The task is to identify which of 8 crystals of space group P4/mmm that contain tellurium has a net spin moment per atom of 1.2 μB, within 0.1 μB. The net spin moment per atom is calculated with PBEsol in GPAW, one candidate at a time. Values of the mean nearest-neighbour distance from earlier calculations are listed below for all candidates.

```
candidate	mean nearest-neighbour distance (Å)
Ba3Fe2TeO5	2.315
TiMoTe4	2.884
VTeF2	2.092
MgMn3Cd2Te6	2.894
MnCdTe2	2.919
MnZnTe2	2.812
Ba2FeTeO6	2.202
MnGe3TeSe3	2.782
```

Earlier results for crystals of space group P4/mmm that contain tellurium show that those with a larger mean nearest-neighbour distance mostly have a larger net spin moment per atom. This guides the choice of candidates. The first calculation, for Ba3Fe2TeO5, gives 0.8 μB. This is too low, so a crystal with a larger mean nearest-neighbour distance is taken next. The choice is MnGe3TeSe3, with a mean nearest-neighbour distance of 2.782 Å, and it gives 0.6 μB. Against the expected tendency, MnGe3TeSe3 gives a value further from the target. This shows that the mean nearest-neighbour distance alone does not determine the outcome, and the search proceeds. Since the result is too low, the search moves to a larger mean nearest-neighbour distance. The candidate MnCdTe2, whose mean nearest-neighbour distance is 2.919 Å, gives 1.2 μB. Accordingly, this is the crystal sought, and the search is concluded.